For Al3In2P4N (Cm), we look for the biaxial strain in the (010) plane that gives a density of 3.722 g/cm³ within 0.010 g/cm³. The density is calculated with PBEsol, using SIESTA 5.4.2. Runs can be done at -2, -1, 0, +1 and +2 %, and at no other setting.

Starting at +1 %, the calculation gives 3.647 g/cm³. The next run uses −1 % and gives 3.746 g/cm³. This choice follows from two facts: the value so far is too low, and stretching a crystal usually lowers its density. Since the target falls between the values at −1 % and +1 %, we try 0 %, between these two settings. The result is 3.696 g/cm³. Settings −1 % and 0 % bracket the target of 3.722 g/cm³, yet both results lie outside the tolerance, and no setting exists between them. The best available result is therefore 3.746 g/cm³, obtained with −1 %. Drawing a straight line between the two results gives about −0.5 % as the point where the target would be reached.

For reference, the runs described so far are given below in the order of calculation.

| strain (%) | density (g/cm³) |
|---|---|
| 1 | 3.647 |
| −1 | 3.746 |
| 0 | 3.696 |